We search among 11 crystals that contain hafnium for one with a formation energy of −1.2708 eV/atom within 0.1000 eV/atom, computing one candidate after the other with PBEsol in CP2K 2026.2. Earlier calculations give the volume per atom of each candidate, as the following table lists.

| candidate | structure | volume per atom (Å³) |
|---|---|---|
| Zr2Hf3SnO2 | C2 | 17.6 |
| HfNi2Sn | Heusler | 15.2 |
| Ca4ZrHf3Te12 | P-1 | 30.2 |
| ZrHfW2Mo2 | Imm2 | 18.0 |
| HfSiGeSnO8 | I-4m2 | 11.4 |
| HfC | zinc blende | 15.6 |
| HfO2 | rutile | 12.2 |
| HfTa3O8 | C2/m | 11.7 |
| HfO2 | fluorite | 10.5 |
| ZrHf2TiO8 | I-42m | 10.7 |
| Mg2HfSnO6 | R3 | 11.5 |

Earlier results on crystals that contain hafnium guide the search. In that group, crystals whose volume per atom is larger mostly have a higher formation energy.

ZrHfW2Mo2 comes first. Its formation energy is −0.1415 eV/atom. The result exceeds the target. Next comes HfO2 (rutile), whose volume per atom is smaller at 12.2 Å³, and it yields −3.6770 eV/atom. A straight line through the last two results places the target at a volume per atom of about 16.1 Å³. Among the remaining candidates, HfC comes nearest, with 15.6 Å³, and gives −0.3735 eV/atom. Fitting a straight line to the last two results places the target at a volume per atom of about 14.7 Å³. HfNi2Sn, at 15.2 Å³, is the closest of those left, and its result is −0.4451 eV/atom. We now compare the remaining candidates with the range that the search rule and the results define: a volume per atom between 12.2 Å³ and 15.2 Å³. None of them lies inside it, and the search closes here. The nearest value so far is −0.4451 eV/atom, for HfNi2Sn.